## Search among crystals of space group P-43m for a target maximum zone-centre phonon frequency without LO shift

This section searches 13 crystals of space group P-43m for a maximum zone-centre phonon frequency without LO shift of 340 cm⁻¹ ± 20 cm⁻¹. Calculations use SevenNet-0 in SevenNet 0.13.0, one candidate at a time.

The table lists the volume per atom of every candidate, taken from earlier calculations.

| candidate | volume per atom (Å³) |
|---|---|
| Y4ZnAs4O | 22.68 |
| Ti4Co3Ni5Sn4 | 14.19 |
| Cu4SO | 15.62 |
| TaSi3Ge4 | 22.93 |
| BaNa3LuSe4 | 34.64 |
| GeSn4C3 | 18.79 |
| CdNiAu3Se4 | 25.88 |
| Y4ZnN4O | 14.74 |
| TiSi3Ge4 | 22.89 |
| BeCu3O4 | 10.29 |
| Na4Zn4AsP3 | 20.03 |
| Co3Ni5Mo4Sn4 | 14.47 |
| Y4ZnP4O | 20.71 |

Trend used for selection, valid for crystals of space group P-43m: a larger volume per atom usually goes with a lower maximum zone-centre phonon frequency without LO shift, according to earlier results.

First calculated: BaNa3LuSe4, with a maximum zone-centre phonon frequency without LO shift of 204 cm⁻¹. The result falls short of the target. The next choice, CdNiAu3Se4, has a smaller volume per atom of 25.88 Å³ and gives 134 cm⁻¹. With CdNiAu3Se4, the search moved away from the target, showing that volume per atom is not all that counts. Since the value is below the target, GeSn4C3 is chosen for its smaller volume per atom (18.79 Å³). Result: 530 cm⁻¹. Fitting a straight line to the last two points gives a volume per atom of about 22.19 Å³. Y4ZnAs4O, at 22.68 Å³, is the nearest match left. It yields 439 cm⁻¹. Too high. Next candidate with a larger volume per atom: TaSi3Ge4 (22.93 Å³), result 327 cm⁻¹. The result matches 340 cm⁻¹, so this crystal is the one sought. The search ends after five runs.